Runs with PET-OMAD-S in UPET are to find the biaxial strain in the (010) plane at which the in-plane stress of MgGeN2 (P2_1/c) is 2.6 GPa, within 0.4 GPa. The settings are limited to -2, -1, +1 and +2 %.

Run 1, at +1 %, gives 1.9 GPa.

The value is too low. Since more stretching needs more tensile stress, the next setting is +2 %, which gives 4.0 GPa. +1 % and +2 % are neighbouring settings, and the target of 2.6 GPa falls between their results, yet neither result is within tolerance. The search ends without a match. The closest result is 1.9 GPa, for +1 %. Linear interpolation puts the target at about +1.3 %.